Out of 14 crystals of space group C2/m, the aim was to find one with a formation energy of −3.2097 eV/atom, allowing 0.1000 eV/atom. Candidates were calculated one after another with LDA in SIESTA. The mean atomic mass of each candidate was already known and was listed in the table below.

| candidate | mean atomic mass (u) |
|---|---|
| NbNO | 41.0 |
| Zr5NbN6 | 52.8 |
| Ga2InN3 | 49.4 |
| NiHgPd2O4 | 67.0 |
| ZrHfSe4 | 97.6 |
| ZrPtSe4 | 100.4 |
| BaBiO3 | 78.9 |
| TiSn2S6 | 53.1 |
| PdPtTe2 | 139.2 |
| HfV3O8 | 38.3 |
| PdPtSe2 | 114.9 |
| MgSiO3 | 20.1 |
| CaMgSe2 | 55.6 |
| PdPtS2 | 91.4 |

The choice was guided by earlier results for crystals of space group C2/m: among them, a higher mean atomic mass mostly came with a higher formation energy. Starting with TiSn2S6, we found a formation energy of −0.8474 eV/atom. Since the last result was too high, a candidate with a lower mean atomic mass was taken. For MgSiO3 (20.1 u), −3.1595 eV/atom was obtained. This crystal fell within the tolerance, so the search was complete after two runs.